## A search through films with (010) faces for a wanted electron affinity

Which of 8 films with (010) faces has an electron affinity of 4.34 eV, within 0.02 eV? To answer this, the electron affinity was calculated one candidate at a time using SCAN in GPAW 26.7.0. These calculations start from crystal structures which had been relaxed with PBE beforehand. The band gap of each candidate is already known from earlier calculations and is listed in the table below.

```
candidate,crystal structure,film,band gap (eV)
Al3GaAs3P(010),Cm,8.0 Å,1.458
Ga3AlAs4(010),Cm,8.1 Å,1.652
Al2GaAs2P(010),Imm2,12.0 Å,1.427
AlGa4P5(010),Imm2,9.7 Å,1.272
Ga3AsP2(010),Imm2,11.8 Å,1.226
Ga3Sb2P(010),Imm2,12.7 Å,0.352
GaIn2SbAs2(010),Imm2,6.5 Å,0.435
YF3(010),Pnma,6.9 Å,7.793
```

Previous results for films with (010) faces reveal a tendency for a larger band gap to accompany a smaller electron affinity, and the candidates were chosen with this in mind.

Starting with Ga3AsP2(010), the electron affinity comes out as 4.16 eV. The value is below the target, so the search moves to a candidate with a smaller band gap. This is GaIn2SbAs2(010), whose band gap is 0.435 eV, and it gives 4.24 eV. The result is too low, which points to a smaller band gap. The next candidate is therefore Ga3Sb2P(010), with a band gap of 0.352 eV, and it gives 4.33 eV. As this falls within the allowed deviation from 4.34 eV, this crystal is the one that was sought, and the search stopped here.